For MgS (rock salt), runs with PBE in FLEUR search for the shear strain between [110] and [001] that brings the minimum direct gap to 3.78 eV, within 0.01 eV. Relaxation of the structures had been done with PBEsol ahead of these runs. At settings other than 0, +1.5, +3 and +4.5 %, no runs can be done.

The search begins at 0 %, with a result of 3.82 eV. Too high: that was the outcome of the first run, made at the end of the available range. With the search now confined to one side, +1.5 % is tried next and gives 3.75 eV. The search ends without a match. Results for 0 % and +1.5 %, which are neighbours among the available settings, lie on either side of 3.78 eV, yet both fall outside the tolerance. The nearer one is +1.5 %, with 3.75 eV. Linear interpolation puts the target at roughly +0.9 %.